At which biaxial strain in the (001) plane does ZnPtO2 (P4/nmm) have a volume per atom of 12.145 Å³? A deviation of up to 0.020 Å³ is accepted. The search uses rev-vdW-DF2 calculations run in VASP. Calculations can be performed at -2.25, -1.5, -0.75 and 0 % and at no other setting.

Run 1: 0 %. Result: 12.377 Å³.
Status: the value is too high. Known relation: stretching a crystal usually gives it more volume. Next setting: -0.75 %. Result: 12.261 Å³.
A linear estimate from the last two runs gives about -1.50 %. The closest setting available is -1.5 %. The run there gives 12.157 Å³.
This value is within the tolerance around the target of 12.145 Å³. The search is complete after three runs.